### Finding a crystal with a set formation energy among crystals of space group Pmn2_1 that contain antimony

The task is to find, among 10 crystals of space group Pmn2_1 that contain antimony, one whose formation energy is -0.09 eV/atom, within 0.02 eV/atom. Candidates are calculated one after another with PET-OMAD-S in UPET 0.3.1. Earlier calculations give the following values of mean nearest-neighbour distance for the candidates:

```
candidate   mean nearest-neighbour distance (Å)
InPd2Sb                                  2.6736
VSbTe4                                   2.7767
InAlSb2                                  2.6993
GaInSb2                                  2.6900
InPt2Sb                                  2.6930
IrSbS                                    2.4479
CuAg2Sb                                  2.7875
Ru2SbP                                   2.4691
Cu2BiSbS4                                2.3327
AlGa2SbAs2                               2.4835
```

For crystals of space group Pmn2_1 that contain antimony, earlier results show that the formation energy is mostly higher where the mean nearest-neighbour distance is larger. We let this guide the search.

1. First up is VSbTe4, which gives -0.05 eV/atom.
2. The last value is too high. A smaller mean nearest-neighbour distance points to InPt2Sb, at 2.6930 Å, which gives -0.42 eV/atom.
3. Because the result is too low, InAlSb2 is calculated next. Its mean nearest-neighbour distance of 2.6993 Å is larger, and it yields -0.08 eV/atom.

That matches the target within the tolerance. This crystal is the one we were looking for.